Which of 9 crystals of space group Cm has a band gap of 0.8 eV, within 0.1 eV? To answer this, PBEsol+D3(BJ) calculations in SIESTA 5.4.2 were run for one candidate at a time. The crystal structures had been relaxed with r2SCAN before these calculations. Each candidate's mean atomic mass was available in advance and is tabulated here.

| candidate | mean atomic mass (u) |
|---|---|
| AlIn2BAs4 | 70.9 |
| AlIn2BN4 | 40.4 |
| Al3B5N8 | 15.4 |
| Al2GaInN4 | 36.8 |
| AlIn2BP4 | 48.9 |
| In2CdSnAs3P | 89.6 |
| AlIn2BSb4 | 94.3 |
| Ga5As4P | 67.9 |
| In5As4P | 90.5 |

For crystals of space group Cm, earlier results indicated that the band gap was mostly smaller when the mean atomic mass was higher. Candidates were picked on that basis.

The first candidate was Al2GaInN4, with a calculated band gap of 1.6 eV.

The result lay above the target. The next candidate, AlIn2BP4, had a higher mean atomic mass (48.9 u) and gave 0.3 eV.

A linear estimate from the last two results placed the target near a mean atomic mass of 44.2 u. The closest candidate left was AlIn2BN4, at 40.4 u, which gave 0.7 eV.

The match was found here, after three runs.